## Identifying a crystal with a specified Young's modulus among crystals that contain carbon

Calculations with PET-OMat-S in UPET 0.3.1 were used to find which of 12 crystals that contain carbon has a Young's modulus of 443 GPa, within 10 GPa. We calculated one candidate at a time. The table below lists the volume per atom of each candidate, taken from earlier calculations.

```
candidate      structure  volume per atom (Å³)
Al8Ge3C3            C2/m                 16.27
Si10GeSnC8            P1                 12.87
CrMoCN             P-6m2                  9.22
W6C5                C2/m                 11.04
YGa2Ni2C          I4/mmm                 15.25
YNbCS                R3m                 15.95
Nb3VC2N2              Cm                 10.86
Ti3NbC4            P-43m                 13.56
Cu2C        antifluorite                 10.25
WMoC            P2_12_12                 12.58
ZrHfNbCN2           Pmmn                 11.88
ZrNbC               P2/m                 15.74
```

In earlier results for crystals that contain carbon, crystals whose volume per atom is larger mostly have a lower Young's modulus. We rely on this trend when selecting candidates.

For the first candidate, ZrNbC, the Young's modulus came out as 214 GPa.

With the result below the target, we turned to WMoC, whose volume per atom of 12.58 Å³ is smaller. It yielded 380 GPa.

A linear estimate from the last two results places the target near a volume per atom of 11.38 Å³. The closest remaining candidate is W6C5 (11.04 Å³), which gave 445 GPa.

It is therefore the crystal that was looked for. The search required three runs.